We look for the pressure that brings the density of LuAuSn (P6_3mc) to 12.78 g/cm³, with a tolerance of 0.04 g/cm³. The calculations use PBEsol as implemented in GPAW. Runs are only possible at the following settings: 0, 1.5, 3, 4.5 and 6 GPa.

The first run, at 0 GPa, gives 12.31 g/cm³. So far the value is too low. Since pressure raises the density, the next run moves to the side that this points to, with 3 GPa, and gives 12.70 g/cm³. The last step went the right way but not far enough, so we continue to 6 GPa. It gives 13.05 g/cm³. The target lies between the results at 3 GPa and 6 GPa, so we try 4.5 GPa, which lies between them. It gives 12.88 g/cm³. This search finds no suitable setting. The closest result is 12.70 g/cm³, from 3 GPa, and it belongs to the neighbouring pair 3 GPa and 4.5 GPa, whose results lie on either side of the target of 12.78 g/cm³ without either being within the tolerance. A straight line between them reaches the target at roughly 3.7 GPa.